Matching a target minimum direct gap among crystals that contain gallium

The aim is to find, among 11 crystals that contain gallium, one whose minimum direct gap is 0.58 eV within 0.10 eV. Candidates are done one at a time, with BLYP in VASP. The geometries come from an earlier relaxation with PBEsol. The mean atomic mass of each candidate is listed below. These values are already known.

```json
[
  {"candidate": "SrTiGaIr", "structure": "F-43m", "mean atomic mass (u)": 99.36},
  {"candidate": "Zn2Al3GaO8", "structure": "R-3m", "mean atomic mass (u)": 29.24},
  {"candidate": "Al5Ga2As7", "structure": "C2", "mean atomic mass (u)": 57.06},
  {"candidate": "NaLiGa2Se4", "structure": "C222_1", "mean atomic mass (u)": 60.66},
  {"candidate": "YZnGaO4", "structure": "R3m", "mean atomic mass (u)": 41.14},
  {"candidate": "AlGa3O6", "structure": "R3", "mean atomic mass (u)": 33.21},
  {"candidate": "ScGa2InN4", "structure": "P3m1", "mean atomic mass (u)": 44.41},
  {"candidate": "Sc2GaN3", "structure": "I4/mmm", "mean atomic mass (u)": 33.61},
  {"candidate": "TiZnGaIr", "structure": "F-43m", "mean atomic mass (u)": 93.80},
  {"candidate": "MgTiGaIr", "structure": "F-43m", "mean atomic mass (u)": 83.53},
  {"candidate": "GaAlN2", "structure": "P4/mmm", "mean atomic mass (u)": 31.18}
]
```

Earlier results on crystals that contain gallium give a trend. Where the mean atomic mass is higher, the minimum direct gap is mostly smaller. The choice of candidate follows it.

The search starts with MgTiGaIr, whose minimum direct gap is 1.14 eV. The result lies above the target. Next is TiZnGaIr, with a higher mean atomic mass of 93.80 u. It gives 0.52 eV. This is the crystal that was sought. The search ends.